# Effect of pressure on the mean nearest-neighbour distance of SrTiAl2O6 (R32)

The search determines the pressure at which the mean nearest-neighbour distance of SrTiAl2O6 (R32) reaches 1.9014 Å to within 0.0005 Å, using r2SCAN calculations in GPAW. Results are available solely for 0, 2.5, 5 and 7.5 GPa.

Run one, at 7.5 GPa, gives 1.8981 Å.

The value so far is too low. Since pressure usually brings the atoms closer together, the next run uses 5 GPa, which gives 1.9013 Å.

As this lies within the tolerance, no further runs are needed. The search took two runs.